The question is which biaxial strain in the (100) plane brings the in-plane stress of TiSi2GeO8 (Immm) to -4.2 GPa, with a tolerance of 0.9 GPa. It is answered with PBEsol calculations in Quantum ESPRESSO 7.5. The available settings are limited to -2, -1, +1 and +2 %.

Starting at +1 %, the result is 4.1 GPa. The value so far is too high. Since more stretching needs more tensile stress, the next setting is -2 %, which gives -9.5 GPa. From a straight line through the two latest points, the target lies at about -0.8 %. At -1 %, the nearest setting, the result is -4.5 GPa. The result lies close enough to the target of -4.2 GPa, so no further run is needed.

The table lists the runs above in the sequence in which they were made.

| strain (%) | in-plane stress (GPa) |
|---|---|
| 1 | 4.1 |
| -2 | -9.5 |
| -1 | -4.5 |